Which of 10 crystals of space group Cm that contain phosphorus reaches a volume per atom of 22.514 Å³, within 0.500 Å³? Each candidate is calculated in turn with LAK in VASP 6.6.1.

Each candidate's mean atomic mass, known beforehand, is given below.

```
candidate,mean atomic mass (u)
KPH2SO3,19
Al3GaSb3P,68
Al4SbP3,40
AlGaIn4As2P4,69
Al4As3P,45
InP2N3,36
Ga4As3P,67
AlGaIn4P6,62
In2AsP,84
In4As3P,89
```

The choice is guided by earlier results for crystals of space group Cm that contain phosphorus, in which the volume per atom is mostly larger where the mean atomic mass is higher. Starting with AlGaIn4As2P4, the result is 25.630 Å³. Since the result is too high, AlGaIn4P6 is taken next, with its lower mean atomic mass of 62 u. It gives 24.641 Å³. Drawn through the last two results, a straight line meets the target at a mean atomic mass of about 47 u. Nearest among those left is Al4As3P, at 45 u. It yields 22.820 Å³. With this value inside the tolerance, the search is complete after three runs.